The mean nearest-neighbour distance of Zn3CdSe4 (P-43m) is to be brought to 2.61 Å, within 0.01 Å, by adjusting the share of Zn replaced by Mg. Each run is a PBE calculation in VASP. Only the settings 0, 33.3, 66.7 and 100 % may be used for the runs.

A first run at 66.7 % gives 2.55 Å. With the value too low and only one run available, the direction is unknown, and a second run at 0 % returns 2.52 Å. The last step went the wrong way, so the next run is at 100 %, on the other side. It gives 2.61 Å. That result lies within the tolerance, and the search is complete.